Among 12 films that contain oxygen, the search looks for one with an electron affinity of 2.3 eV, within 0.1 eV. Each candidate is calculated separately with PBEsol in VASP. Earlier calculations give the mean nearest-neighbour distance of each candidate, listed below.

| candidate | crystal structure | film | mean nearest-neighbour distance (Å) |
|---|---|---|---|
| SrHfO3(100) | Pnma | 8.6 Å | 2.0970 |
| Ga2CuAgO4(11-20) | P-6m2 | 4.5 Å | 1.8698 |
| BaO2(001) | I4/mmm | 13.7 Å | 1.8744 |
| AlGaHgO4(11-20) | R3m | 7.8 Å | 1.8736 |
| Mg4ZnO5(100) | C2/m | 12.9 Å | 2.0000 |
| Si2N2O(010) | Cmc2_1 | 8.3 Å | 1.6492 |
| In2O3(001) | C2/c | 10.6 Å | 2.0446 |
| ScZnInO4(11-20) | R3m | 3.4 Å | 1.9600 |
| Sr2ZrTiO6(100) | I4/m | 11.2 Å | 2.0453 |
| CsAuO(100) | Cmcm | 5.8 Å | 2.2676 |
| MgScGaO4(11-20) | R3m | 8.2 Å | 1.9327 |
| LaScO3(001) | Pnma | 5.6 Å | 2.0874 |

Among films that contain oxygen, a larger mean nearest-neighbour distance mostly goes with a smaller electron affinity, according to earlier results. This guides the choice of candidates.

1. For Sr2ZrTiO6(100), the first candidate, the result is 3.2 eV.
2. With the value too high, SrHfO3(100) follows, with a larger mean nearest-neighbour distance of 2.0970 Å. It yields 2.3 eV.

The result is close enough to the target, and the search stops at this crystal.